The aim was to find the strain along [100] under uniaxial stress at which the minimum direct gap of Si3GeO8 (Pmmm) reached 4.800 eV, within 0.008 eV. Each run was an r2SCAN calculation in GPAW. The settings open to the runs were limited to 0, +0.5, +1 and +1.5 %.

A first run was made at +0.5 %, giving 4.743 eV. The value was below the target. With only one run the direction was unknown, so a second run followed at 0 %, giving 4.799 eV. Since this lay within the tolerance, the search was complete.